### Selecting a crystal with a prescribed maximum zone-centre phonon frequency without LO shift from crystals of two elements

To find a maximum zone-centre phonon frequency without LO shift of 221.1 cm⁻¹ within 10.0 cm⁻¹ among 16 crystals of two elements, the candidates are calculated one by one with PBEsol in SIESTA. The mean atomic mass of each candidate is already known and is listed below.

<table>
<tr><th>candidate</th><th>structure</th><th>mean atomic mass (u)</th></tr>
<tr><td>CoSi2</td><td>fluorite</td><td>38.37</td></tr>
<tr><td>LaZn</td><td>CsCl type</td><td>102.14</td></tr>
<tr><td>GaP</td><td>wurtzite</td><td>50.35</td></tr>
<tr><td>LiF</td><td>rock salt</td><td>12.97</td></tr>
<tr><td>GaNi3</td><td>Cu3Au type</td><td>61.45</td></tr>
<tr><td>AuPd2</td><td>CdI2 type</td><td>136.60</td></tr>
<tr><td>Al5In</td><td>C2/m</td><td>41.62</td></tr>
<tr><td>NaPb3</td><td>Cu3Au type</td><td>161.15</td></tr>
<tr><td>FeSe</td><td>NiAs type</td><td>67.41</td></tr>
<tr><td>AgMo</td><td>Cmmm</td><td>101.91</td></tr>
<tr><td>HfC</td><td>rock salt</td><td>95.25</td></tr>
<tr><td>CdSe</td><td>rock salt</td><td>95.69</td></tr>
<tr><td>Al2Ni</td><td>Immm</td><td>37.55</td></tr>
<tr><td>TaAl</td><td>P4/mmm</td><td>103.97</td></tr>
<tr><td>FeNi3</td><td>Cu3Au type</td><td>57.98</td></tr>
<tr><td>Na2O</td><td>Pn-3m</td><td>20.66</td></tr>
</table>

For crystals of two elements, earlier results indicate that the mean atomic mass and the maximum zone-centre phonon frequency without LO shift mostly move in opposite directions: a higher mean atomic mass tends to accompany a smaller value of maximum zone-centre phonon frequency without LO shift. The choice of candidates follows this.

For GaP, the first candidate, the calculation gives 366.2 cm⁻¹.

The result lies above the target. The search therefore moves to LaZn, whose mean atomic mass is higher at 102.14 u, and obtains 147.5 cm⁻¹.

The last two results, joined by a straight line, point to a mean atomic mass of about 84.71 u. HfC, with 95.25 u, is the closest remaining candidate and gives 457.1 cm⁻¹.

To bring the value down, the next candidate is AgMo, with a higher mean atomic mass of 101.91 u. Its result is 219.7 cm⁻¹.

With this result the search for a crystal matching 221.1 cm⁻¹ is complete.